### Target formation energy in crystals that contain tungsten: a candidate search

The search is for a crystal among 10 crystals that contain tungsten whose formation energy is -0.31 eV/atom within 0.06 eV/atom. Calculations with PBEsol in GPAW are done for one candidate at a time.

From earlier calculations, mean nearest-neighbour distance is available for every candidate and is given in the table below.

```
candidate	structure	mean nearest-neighbour distance (Å)
CoW15	Pm-3m	2.71
NbWO4	Cmmm	1.99
NbWC	R3m	2.13
WGe2	I4/mmm	2.68
W5MoSi3C3	P31m	2.28
HfWSi4	Amm2	2.59
Re2W5	C2/m	2.68
ZrNb2WN4	P3m1	2.17
TiAl10W	P312	2.76
Cs4WSnCl12	P4/mmm	2.68
```

Earlier results for crystals that contain tungsten indicate that those with a larger mean nearest-neighbour distance mostly have a higher formation energy, and the choice was guided by this.

Starting with WGe2, a value of -0.04 eV/atom is found.

Too high a value is obtained, so the search moves to a smaller mean nearest-neighbour distance. HfWSi4, at 2.59 Å, gives -0.30 eV/atom.

The search therefore stops here, since this is the crystal that was sought.